Which of 12 crystals that contain aluminium has an effective electron mass of 0.129 mₑ, within a tolerance of 0.030 mₑ? To answer this, the effective electron mass of individual candidates is calculated in turn with r2SCAN+rVV10 in VASP 6.6.1. Structural relaxation had been carried out beforehand with r2SCAN, and the resulting structures were used without further change.

The following table lists the minimum direct gap of the candidates, taken from earlier calculations.

| candidate | minimum direct gap (eV) |
|---|---|
| Ga3AlN4 (Cm) | 2.9 |
| La2ScAlO6 (C2/m) | 4.5 |
| Al3In5N8 (P3m1) | 0.9 |
| LaScAl2O6 (P-3m1) | 4.2 |
| YAl2In2N5 (I-4m2) | 1.4 |
| Al2Ga6AsP7 (P3m1) | 1.7 |
| LaAl2BiO6 (P4/mmm) | 3.7 |
| YAl4N5 (I4/mmm) | 1.1 |
| Sc5Al3N8 (R-3m) | 1.9 |
| BaHfAl2O6 (P4/mmm) | 3.0 |
| Al2CO (R-3m) | 1.2 |
| La2LuAlO6 (C2/m) | 4.4 |

Earlier results for crystals that contain aluminium show that those with a larger minimum direct gap mostly also have a larger effective electron mass. This tendency guides the choice of candidates here.

1. The calculation for LaAl2BiO6, taken first, gives 0.432 mₑ.
2. To lower the result, a candidate with a smaller minimum direct gap is selected, namely Ga3AlN4 (2.9 eV). It yields 0.218 mₑ.
3. This value is too high, so a crystal with a smaller minimum direct gap is considered next: Al2Ga6AsP7, whose minimum direct gap is 1.7 eV. It gives 0.296 mₑ.
4. The result for Al2Ga6AsP7 moved away from the target, contrary to the rule of thumb, which shows that the minimum direct gap is not the only factor. Since the result exceeds the target, the next candidate is chosen with a smaller minimum direct gap. This is YAl2In2N5, with a minimum direct gap of 1.4 eV, and its calculation yields 0.192 mₑ.
5. A linear estimate from the last two results puts the target near a minimum direct gap of 1.2 eV. The closest remaining candidate is Al2CO (1.2 eV), which yields 0.304 mₑ.
6. The value obtained for Al2CO moved in the wrong direction, indicating that the minimum direct gap is not all that governs the result. Since the result exceeds the target, the next candidate is chosen with a smaller minimum direct gap. This is Al3In5N8, with a minimum direct gap of 0.9 eV, and its calculation yields 0.128 mₑ.

With this result, the crystal sought has been found, the target of 0.129 mₑ having been met after six runs.